**Target density of Re (P6_3/mmc) and the corresponding strain along [0001] under uniaxial stress**

The task is to find the strain along [0001] under uniaxial stress at which the density of Re (P6_3/mmc) reaches 20.62 g/cm³, to within 0.02 g/cm³. Calculations with PET-MAD-S 1.6 in UPET 0.3.1 are used to answer it. Calculations can only be run at the following settings: 0, +1, +2 and +3 %.

At 0 % the result is 20.97 g/cm³. Because stretching a crystal usually lowers its density, a value that is too high points towards +1 %. That setting is run next and yields 20.85 g/cm³. Drawing a straight line through the two most recent results puts the target near +2.9 %. At +3 %, the closest available setting, the result is 20.62 g/cm³. The value falls within tolerance, which concludes the search after three runs.